The task in this entry is to find the biaxial strain in the (001) plane at which the density of BaSrZn2S2O2 (Amm2) comes to 5.130 g/cm³, with a tolerance of 0.007 g/cm³. I use PET-OMat-S+D3(BJ) in UPET. Only the settings -2.25, -1.5, -0.75 and 0 % are open to calculation.

At 0 % the result is 5.080 g/cm³.
I next try -1.5 %, because the current value is too low and stretching a crystal usually lowers its density. The run gives 5.172 g/cm³.
On a straight line through the last two runs the target lies at about -0.82 %, so I go to -0.75 %, the nearest setting on offer. It gives 5.126 g/cm³.
This is within the tolerance, so I stop here.